### Search over pressure for a target net spin moment per atom in BiFeO3 (R3m)

The aim is to find the pressure that brings the net spin moment per atom of BiFeO3 (R3m) to 0.72 μB, within 0.01 μB. We answer this with r2SCAN in VASP 6.6.1. The crystal structures come from a prior relaxation with PBEsol. The available settings are limited to 0, 4, 8, 12 and 16 GPa.

The first run, at 0 GPa, gives 0.87 μB.

The result at the extreme setting exceeds the target, which leaves settings on a single side. Of these, 4 GPa is the next to run, and it returns 0.82 μB.

A straight line through the last two runs reaches the target at about 12.0 GPa. The nearest available setting is 12 GPa, which gives 0.72 μB.

The search therefore ends after three runs, since the result falls within the tolerance.